### Finding the pressure that gives Ta2O5 (I4/mmm) a wanted mean nearest-neighbour distance

We want the mean nearest-neighbour distance of Ta2O5 (I4/mmm) to come to 1.902 Å, within 0.001 Å, by changing the pressure. Calculations with PBE in VASP 6.6.1 show when it does. The choice is limited to 0, 1.5, 3, 4.5 and 6 GPa, the only settings at which runs can be made.

Start with 0 GPa: the result is 1.922 Å. The current value is too high. Since pressure usually brings the atoms closer together, we choose 1.5 GPa, and the result is 1.915 Å. A straight line through the last two runs reaches the target at about 4.3 GPa. The nearest available setting is 4.5 GPa, which gives 1.903 Å. That is close enough to the target of 1.902 Å, and we are done after three runs.